## Screening crystals of space group I-4m2 for a target mean nearest-neighbour distance

This search covers 12 crystals of space group I-4m2. The target is a mean nearest-neighbour distance of 3.11 Å, within 0.03 Å. LDA calculations in CP2K are run for one candidate at a time. Each candidate's mean atomic mass is already known. The table below shows these values.

| candidate | mean atomic mass (u) |
|---|---|
| Si3GeC2 | 30.15 |
| Si2Sn | 58.29 |
| YInMoSiS8 | 48.69 |
| Ga2InN3 | 49.38 |
| AlGa4P5 | 46.07 |
| Ti2GeO2 | 40.07 |
| CsRbSnI6 | 122.05 |
| LaYV2O8 | 38.14 |
| Sc2TeSe2 | 75.09 |
| Hg5Te4Se | 159.23 |
| YGeSbS4 | 58.79 |
| InSi | 71.45 |

For crystals of space group I-4m2, earlier results link the mean atomic mass and the mean nearest-neighbour distance. Where the mean atomic mass is higher, the mean nearest-neighbour distance is mostly larger. This guides the selection. The first candidate is Si3GeC2. Its mean nearest-neighbour distance comes out as 1.97 Å. This is too low. A crystal with a higher mean atomic mass is next: CsRbSnI6, with 122.05 u. It gives 3.11 Å. The tolerance is met by this crystal. The search took two runs in total.